Among 13 crystals of four elements, the search is for a crystal with an elastic constant C12 of 97.0 GPa, within 5.0 GPa, and the candidates are taken one by one and calculated with PET-OMat-S using UPET. Previous calculations supply the mean nearest-neighbour distance of all candidates considered here, which are listed in the following table.

```
candidate           mean nearest-neighbour distance (Å)
ZrCr2MoN4 (P3m1)                                 2.1229
SrZnCuGe2 (I-4m2)                                2.7025
SiGePbC (R3m)                                    2.1292
ScTi2BiO6 (R3)                                   2.0521
Sr2RuBiO6 (Fm-3m)                                2.1935
AlFeCoNi (P4mm)                                  2.4597
Fe2Pt2SnSb (R3m)                                 2.6577
AuSnTeSe (R3m)                                   2.8877
Ba2CuAuAs2 (P-6m2)                               2.8859
TiAlBi2O6 (R3)                                   2.0168
Ge5TeSe2S2 (R-3m)                                2.8009
RbAlCuN2 (P-4m2)                                 2.1885
MgCd4Te4Se (R3m)                                 2.7991
```

The choice of candidates is guided by earlier results for crystals of four elements, in which the elastic constant C12 is mostly lower where the mean nearest-neighbour distance is larger.

Starting with SiGePbC, the calculation gives an elastic constant C12 of 46.8 GPa. Since this is too low, a crystal with a smaller mean nearest-neighbour distance is taken next: TiAlBi2O6, with a mean nearest-neighbour distance of 2.0168 Å, which gives 119.9 GPa. Drawing a straight line through the two most recent results places the target near a mean nearest-neighbour distance of 2.0520 Å, so ScTi2BiO6, the closest of those left at 2.0521 Å, is calculated next and yields 150.8 GPa. Against the rule of thumb, ScTi2BiO6 takes the value further from the target, so the mean nearest-neighbour distance evidently does not decide the outcome on its own. The search goes on from here. With the value too high, the next choice is ZrCr2MoN4, which has a larger mean nearest-neighbour distance of 2.1229 Å and gives 98.1 GPa. The search therefore ends with this crystal, which matches the target of 97.0 GPa after four runs.